This search asks which biaxial strain in the (001) plane gives Be3CdO4 (Pm) a minimum direct gap of 3.536 eV, to within 0.010 eV. Each step is an HSE06@PBE calculation in GPAW. The atomic positions and cell shapes are relaxed beforehand with PBEsol. Each candidate setting must come from this list: -1.5, 0, +1.5 and +3 %.

The search opens at 0 % with a result of 3.395 eV.

That is too low, and one run does not show which way to go, so we try −1.5 %. It gives 3.293 eV.

Fitting a straight line to the last two runs, we expect the target at about +2.1 %. The run at +1.5 %, the nearest setting, returns 3.476 eV.

Drawing a straight line through the two latest points puts the target near +2.5 %. At +3 %, the nearest setting we can use, the value is 3.538 eV.

This one is within the tolerance, and the search finishes.